The task is to find, among 10 crystals of three elements, one with a formation energy of −2.5754 eV/atom ± 0.1000 eV/atom. Candidates are calculated one after another with PBEsol in VASP.

The table below summarises the mean nearest-neighbour distance for each candidate, taken from earlier calculations.

| candidate | structure | mean nearest-neighbour distance (Å) |
|---|---|---|
| ZrTiN2 | Pmmn | 2.149 |
| TaNb2W3 | C2/m | 2.740 |
| CdSnS2 | I4/mcm | 2.631 |
| Au3Pd3Ir4 | Pmmn | 2.693 |
| MgHg3Se4 | Pm | 2.620 |
| YVO3 | Pnma | 2.033 |
| LiNbO3 | R3 | 1.862 |
| Ni2AgIr3 | P3m1 | 2.556 |
| In5As4P | Imm2 | 2.602 |
| LiAlH4 | P-43m | 1.665 |

Earlier results for crystals of three elements show that those with a larger mean nearest-neighbour distance mostly have a higher formation energy. This guides the choice of the next candidate.

1. The first run is for ZrTiN2 and gives −1.9080 eV/atom.
2. The result lies above the target, which points to a smaller mean nearest-neighbour distance. The next candidate is LiNbO3, with 1.862 Å, and it gives −2.5337 eV/atom.

With this the search is complete. This crystal meets the target of −2.5754 eV/atom within the tolerance.